# Finding the right bulk modulus among crystals of space group Cm that contain sulfur

We look for a crystal with a bulk modulus of 54.4 GPa, within 1.0 GPa, among 11 crystals of space group Cm that contain sulfur, calculating one candidate after another with Stillinger-Weber in LAMMPS.

Previous calculations supply the mean nearest-neighbour distance of all the candidates, gathered in the table below.

\begin{tabular}{lr}
\hline
candidate & mean nearest-neighbour distance (Å) \\
\hline
Zn2CdTe2S & 2.498 \\
Zn5Te2Se2S & 2.463 \\
ZnCdHgS3 & 2.411 \\
Zn2Cd3HgS6 & 2.419 \\
Zn5Cd5Te8S2 & 2.615 \\
Hg4TeSe2S & 2.608 \\
Cd4TeSeS2 & 2.580 \\
Zn7HgSe2S6 & 2.376 \\
Cd5HgTe5S & 2.709 \\
Cd4TeSe2S & 2.601 \\
Zn4TeSe2S & 2.434 \\
\hline
\end{tabular}

Earlier results for crystals of space group Cm that contain sulfur show that those with a larger mean nearest-neighbour distance mostly have a lower bulk modulus, which helps to guide the choice.

For ZnCdHgS3, the first crystal calculated, the bulk modulus is 67.7 GPa. Too high, so we turn to a larger mean nearest-neighbour distance, choosing Zn2CdTe2S (2.498 Å), which gives 68.0 GPa. Contrary to the rule of thumb, Zn2CdTe2S takes us further from the target, a reminder that the mean nearest-neighbour distance is not the whole story. We carry on. To bring the value down, the next choice has a larger mean nearest-neighbour distance: Hg4TeSe2S, at 2.608 Å, giving 52.0 GPa. A straight line through the last two points suggests a mean nearest-neighbour distance near 2.591 Å. Of those left, Cd4TeSe2S (2.601 Å) comes closest, and yields 51.8 GPa. Cd4TeSe2S goes the wrong way, which shows that the mean nearest-neighbour distance alone does not decide the outcome. The search continues. To bring the value up, the next choice has a smaller mean nearest-neighbour distance: Cd4TeSeS2, at 2.580 Å, giving 53.7 GPa. With that result, the search has found its crystal, after five runs.